Which share of Zn replaced by Cd gives ZnSe (P6_222) a lattice parameter c of 9.9172 Å, within 0.0300 Å? Calculations with PET-OMat-S in UPET 0.3.1 will tell us. Here the choice is fixed in advance: a run is possible at 0, 33.3, 66.7, 83.3 and 100 % and at no other setting.

Our first run is at 83.3 %, and it returns 9.8324 Å.

Lower than we want. A single run can't show the direction, so we take 100 % next and get 9.9664 Å.

Neither 83.3 % nor 100 % gets within the tolerance, even though 9.9172 Å lies between their results and they are neighbouring settings. So no setting fits. 100 % is the nearer one at 9.9664 Å, and a straight-line estimate gives about 94 %.